**Finding the pressure at which BeO (wurtzite) reaches a wanted volume per atom**

At which pressure does the volume per atom of BeO (wurtzite) reach 6.555 Å³, within 0.020 Å³? We answer this with PBEsol calculations in VASP 6.6.1. Runs can be performed at 0, 3, 6 and 12 GPa, but not at any intermediate setting.

The first calculation, at 0 GPa, yields 6.889 Å³. The value we have is too high, and pressure lowers the volume per atom. This places the next run at 3 GPa, which returns 6.797 Å³. Drawing a straight line through the latest two points puts the target near 10.9 GPa. At 12 GPa, the closest setting, the result is 6.551 Å³. This is within the tolerance, so the search ends here after three runs.